Calculations with PBE in Quantum ESPRESSO 7.5 were performed for one candidate at a time, in order to identify among 15 crystals of space group I4/mmm one whose mean nearest-neighbour distance is 2.300 Å, within 0.040 Å.

For all candidates, the mean atomic mass is known in advance, as listed below.

```
candidate  mean atomic mass (u)
Pb4As                    180.74
CoNi2Si6                  38.31
RbLaBi                   144.45
BaMnBiAs                 119.04
NbRu2Mo                   97.75
LiAu2Sb2                 128.88
Au                       196.97
YGa2Ni2C                  59.62
Hf2TiN3                   74.48
SrN2                      38.54
CoPd2Si6                  48.92
Ba3Zr2O7                  58.87
TiMo2                     79.92
Sn5Te4S                  113.60
Pb4P                     171.95
```

Earlier results for crystals of space group I4/mmm show that those with a higher mean atomic mass mostly have a larger mean nearest-neighbour distance. This relation was used to guide the choice of candidates. A value of 2.414 Å was obtained for the first candidate, CoPd2Si6. The target having been exceeded, CoNi2Si6 was chosen for its lower mean atomic mass of 38.31 u. Its calculation gave 2.324 Å. The search was accordingly concluded, this crystal being the one that was looked for.